For CsBaI3 (Pnma), we look for the share of Cs replaced by Rb that brings the lattice parameter b to 5.225 Å, to within 0.005 Å, using PET-MAD-S 1.6 calculations in UPET 0.3.1. The available settings are limited to 25, 50, 75 and 100 %.

The search opens with a run at 100 %. The result is 5.191 Å. Run one used an extreme setting, and its value was too low. That leaves settings on one side only, and 50 % comes next, giving 5.251 Å.

A linear estimate from the last two runs points to about 72 %. The closest setting we can use is 75 %, and it gives 5.222 Å. Close enough to 5.225 Å, so no further runs are needed.

Below is a summary of all runs, in the same order in which they were carried out.

| share replaced (%) | b (Å) |
|---|---|
| 100 | 5.191 |
| 50 | 5.251 |
| 75 | 5.222 |